Which pressure brings the density of Mo (bcc) to 10.21 g/cm³, give or take 0.01 g/cm³? The answer comes from PET-OMat-S calculations in UPET. No values are stored for settings other than 0, 1.5, 3 and 4.5 GPa.

At 0 GPa, the starting run gives 10.09 g/cm³. The value so far is too low. Since pressure raises the density, the next run uses 3 GPa, which gives 10.21 g/cm³. With 10.21 g/cm³ at 3 GPa, the target of 10.21 g/cm³ is met, and the search ends after two runs.